Using PBEsol in VASP 6.6.1, we calculate the mean nearest-neighbour distance of GaBP2 (P3m1) at several values of the biaxial strain in the (0001) plane until it reaches 2.099 Å, within 0.001 Å. Calculations are available only at 0, +1, +2 and +3 %, so the answer has to be chosen from among these settings.

Starting at +2 %, the result is 2.091 Å. The result up to now is too low. It is known that stretching a crystal usually moves its atoms apart, so the setting should be changed in that sense, and we therefore try +3 %, obtaining 2.099 Å. The result agrees with 2.099 Å to within the tolerance, and no further runs are needed.